Matching a wanted volume per atom within crystals of space group P4/mmm

This search looks among 11 crystals of space group P4/mmm for one whose volume per atom equals 22.66 Å³, within 1.00 Å³. Candidates are calculated one after the other with PBEsol in VASP 6.6.1. The mean atomic mass of each candidate is already known and is listed below.

| candidate | mean atomic mass (u) |
|---|---|
| Sc2AlRuO6 | 31.4 |
| Sc2InBN4 | 33.9 |
| La2VNiO6 | 48.3 |
| ScAlGa2O6 | 30.7 |
| Rb2PtCl4 | 72.5 |
| La2ScRuO6 | 52.0 |
| CaLa | 89.5 |
| Co2RhRu | 80.5 |
| CsRbPb2I6 | 139.4 |
| ZrZn4Bi2As2 | 102.3 |
| IrWO6 | 59.0 |

For crystals of space group P4/mmm, earlier results indicate that the volume per atom is mostly larger where the mean atomic mass is higher. The search uses this to decide which candidate to try. For the first candidate, ScAlGa2O6, the calculation gives 11.39 Å³. The result is below the target. The search therefore moves to a crystal with a higher mean atomic mass, La2ScRuO6 (52.0 u), which gives 12.53 Å³. To bring the value up, the next candidate should have a higher mean atomic mass. The choice is Co2RhRu, at 80.5 u, which gives 11.82 Å³. The value for Co2RhRu went in the wrong direction, despite what the mean atomic mass suggested. The mean atomic mass alone does not fix the result, so the search carries on. Because the value is too low, the search turns to ZrZn4Bi2As2, which has a higher mean atomic mass (102.3 u). The calculation gives 22.46 Å³. That meets the target of 22.66 Å³ within the tolerance, and the search stops after four runs.